Here the question is which of 9 crystals that contain aluminium reaches a maximum zone-centre phonon frequency without LO shift of 756.60 cm⁻¹, within 20.00 cm⁻¹. We answer it by calculating one candidate after another with PET-MAD-S 1.6 in UPET. For each candidate, earlier calculations already provide the bulk modulus. The following table summarises these values.

| candidate | bulk modulus (GPa) |
|---|---|
| Al3In2As3P2 (R3m) | 66.3 |
| YAl4N5 (R-3m) | 222.2 |
| Zr4Al2CN (P-3m1) | 124.0 |
| AlInBiAs (P3m1) | 49.7 |
| TiNbAl6 (Cmmm) | 110.3 |
| Al2GaBSb4 (Cm) | 60.1 |
| Al4GaAs2P3 (Imm2) | 73.5 |
| Al3Ga3As2N4 (P3m1) | 128.3 |
| AlGa3Bi3P (Cm) | 47.1 |

Earlier results for crystals that contain aluminium show that those with a higher bulk modulus mostly have a higher maximum zone-centre phonon frequency without LO shift, and this guides the choice of the next candidate.

For the first candidate, TiNbAl6, the calculation gives 364.70 cm⁻¹. The value lies below the target, and YAl4N5, with a higher bulk modulus of 222.2 GPa, comes next. The calculation yields 803.87 cm⁻¹. That is too high, so the next candidate has a lower bulk modulus: Al3Ga3As2N4, at 128.3 GPa. It gives 767.95 cm⁻¹. With 767.95 cm⁻¹, Al3Ga3As2N4 meets the target after three runs.